Matching a prescribed volume per atom within a set of crystals of space group Amm2

We seek, among 12 crystals of space group Amm2, a crystal whose volume per atom equals 22.0 Å³ to within 0.5 Å³. Each candidate is computed in turn with PBEsol in VASP.

Below, the candidates are listed with their known mean atomic mass.

\begin{tabular}{lr}
\hline
candidate & mean atomic mass (u) \\
\hline
LuMgAgB6 & 41.3 \\
NiCu2Ag3Pb2 & 115.5 \\
HfTiAl4O10 & 30.9 \\
ScTaPb2 & 160.1 \\
AlInB2P4 & 35.9 \\
Zr2Ru3MoSi3 & 74.0 \\
Nb2PtW & 141.2 \\
In2Co3Ni & 77.5 \\
Ba3Ca3Hg4 & 133.5 \\
SrTiSi2Sn2 & 71.5 \\
Al2GaInAs3P & 61.8 \\
Ga2In3BN6 & 48.2 \\
\hline
\end{tabular}

For crystals of space group Amm2, earlier results show that a higher mean atomic mass mostly goes with a larger volume per atom. This trend guides the choice of the next candidate.

For Zr2Ru3MoSi3, the first candidate, the calculated volume per atom is 15.0 Å³. Next is NiCu2Ag3Pb2, whose mean atomic mass of 115.5 u is higher. Its result is 17.1 Å³. A higher mean atomic mass is needed, and Nb2PtW (141.2 u) is calculated next, returning 16.3 Å³. The result for Nb2PtW moved away from the target, against the rule of thumb, so mean atomic mass is not the only factor. The search continues. Since the value is too low, ScTaPb2 is tried next, having a higher mean atomic mass of 160.1 u. It yields 22.2 Å³. Matching the target of 22.0 Å³, this crystal is the one sought, found after four runs.